Find the biaxial strain in the (0001) plane at which La2SO2 (P-3m1) has an effective hole mass of 1.868 mₑ, within 0.020 mₑ. The runs use LAK in VASP 6.6.1. The available settings are limited to 0, +0.8, +1.6 and +2.4 %.

We begin at 0 % and obtain 1.725 mₑ. Result of the first run: too low, at the end of the range. Hence the search continues on the one remaining side, with +1.6 %, which gives 2.007 mₑ. By a straight line through the last two runs, the target lies at about +0.81 %. Running +0.8 %, the closest available, yields 1.860 mₑ. This is within the tolerance, and the search stops here, after three runs.